Calculations with PET-OMat-S in UPET determine at which biaxial strain in the (100) plane the in-plane stress of HfCoNiSi2 (I-4m2) reaches 1.919 GPa, to within 0.400 GPa. Calculations are available only at -1.5, -0.75, +0.75 and +1.5 %.

Run one, at -0.75 %: -2.130 GPa. So far the result is too low. Because more stretching needs more tensile stress, the search moves to +1.5 %. The result there is 3.784 GPa. Drawing a straight line through the last two points puts the target near +0.79 %. At +0.75 %, the nearest available setting, the value is 1.935 GPa. This matches the target within the tolerance. The search ends here, after three runs.